This search goes through 17 single layers looking for an ionisation energy of 11.08 eV within 0.20 eV. The ionisation energy of each candidate comes from a separate LDA calculation in Quantum ESPRESSO. For reference, the candidates and their band gaps from earlier calculations are:

```
candidate  band gap (eV)
AlN                 3.03
GaInSeS             1.33
ZrS2                0.96
PbF4                2.94
PbO                 2.72
SiF4                7.24
BP                  0.82
P                   0.56
SiS2                1.25
PbIF                2.20
PtSnSe4             0.73
ZrSnO4              2.67
In4Te2SeS           1.44
Bi2Te3              0.94
CdCl2               3.91
B2AsN               1.11
SnSe                1.02
```

Previous results for single layers show ionisation energy mostly increasing with band gap, so the candidates are chosen with that in mind.

We start with SiS2, which gives 6.54 eV. Too low, so we pick a candidate with a larger band gap. CdCl2 has 3.91 eV and gives 8.01 eV. The result is below the target. Next is SiF4, whose band gap is larger at 7.24 eV, and it comes out at 11.02 eV. This is the crystal we were looking for, and the search ends here.